## Adjusting the thickness of a film with (111) faces to set the surface energy of TiAl3 (Cu3Au type)

Calculations at the PBEsol level in GPAW were used to locate the thickness of a film with (111) faces at which TiAl3 (Cu3Au type) attains a surface energy of 1.231 J/m², to within 0.020 J/m². Runs can be carried out only at 4.6, 6.8, 9.1 and 11.4 Å, with no intermediate settings.

At 9.1 Å, the initial run returns 1.154 J/m². With the value below the target and only one point available, we added a run at 6.8 Å, which yields 1.235 J/m². The value is within the tolerance, which ends the search.